I sought the share of N replaced by As at which the lattice parameter a of AlN (wurtzite) comes to 3.2561 Å with a tolerance of 0.0400 Å, running LDA calculations in GPAW at several settings. The available data are limited to the settings 0, 16.7, 66.7, 83.3 and 100 %.

At 83.3 %, the starting point, the result is 3.8166 Å. Being above the target, this result calls for a second run to establish the direction. At 66.7 % I obtain 3.6776 Å. On a linear estimate from the last two runs, the target lies at about 16 %. The next run was therefore at 16.7 %, which is as close as the settings allow, and it gives 3.2349 Å. With this result inside the tolerance, no further runs are needed. The search took three runs.